Using PET-OMAD-S+D3(BJ) calculations in UPET, one crystal at a time, we look among 9 crystals that contain zinc for a longitudinal speed of sound of 3.56 km/s, within 0.07 km/s. For each candidate, the volume per atom has been calculated before, and we gather these values in the table below.

| candidate | structure | volume per atom (Å³) |
|---|---|---|
| MgZn2CdTe4 | Pm | 29.6 |
| Zn5TeSeS3 | Imm2 | 20.8 |
| Zn2SiGeAs4 | I-4 | 21.2 |
| Zn7Se3S4 | R3m | 19.9 |
| MgZn2CdS4 | Pm | 20.7 |
| MgZn2CdSe4 | Pm | 23.9 |
| ZnCd3Se4 | Pc | 25.7 |
| MgZnW2O8 | P2 | 10.8 |
| Zn3AlGaN4 | Cc | 13.8 |

Earlier results for crystals that contain zinc show that volume per atom and longitudinal speed of sound mostly move in opposite directions, so that a larger volume per atom tends to go with a smaller value of longitudinal speed of sound. We use this to guide the choice among the candidates. We start with Zn2SiGeAs4, for which the calculation gives 4.97 km/s. This is too high, so we turn to a crystal with a larger volume per atom: MgZn2CdTe4, whose volume per atom is 29.6 Å³. It gives 3.58 km/s. The result meets the condition, so this is the crystal sought, found after two runs.